Goal: a band gap of 1.02 eV for TlGeI3 (R3m), within 0.01 eV, by adjusting the strain along [0001] under uniaxial stress. Calculations: PBEsol, FLEUR. The crystal structures were relaxed with r2SCAN before these calculations. Runs are possible at -0.8, 0, +0.8 and +1.6 % and at no other settings.

I started at -0.8 %, which gives 0.90 eV.
Since the starting setting was already an extreme one and the result was too low, I could only move in one direction. The next run, with 0 %, gives 0.94 eV.
The linear estimate from the last two points is about +1.60 %. I ran the closest available setting, +1.6 %, and got 1.02 eV.
This meets the target of 1.02 eV within the tolerance, and I stopped after three runs.